# Pressure needed to reach a target band gap for TlSnF3 (cubic perovskite)

Using VASP 6.6.1 with PBE, we look for the pressure at which the band gap of TlSnF3 (cubic perovskite) comes to 0.357 eV, to within 0.030 eV. Sampling is restricted to 0, 1.5, 3 and 4.5 GPa, with nothing in between.

The search begins at 0 GPa, with a result of 0.701 eV. Starting from an extreme setting gave a value that was too high. That leaves settings on one side only, and 1.5 GPa comes next, with a result of 0.510 eV.

By a linear estimate, the target lies at about 2.7 GPa. Running at the nearest setting, 3 GPa, yields 0.340 eV. The target of 0.357 eV is met within the tolerance, and the search is complete after three runs.